The formation energy of Ta3NbO10 (Pm) is to be brought to -2.619 eV/atom, within 0.020 eV/atom, by choosing the share of Ta replaced by V. r2SCAN calculations in GPAW are used. Runs can be made at 0, 33.3, 66.7 and 100 % only.

The first run, at 100 %, gives -2.481 eV/atom.

A result that is too high at an extreme setting leaves settings on one side only. The search therefore continued with 66.7 %. This run gave -2.616 eV/atom. This is within the tolerance, and the search ended.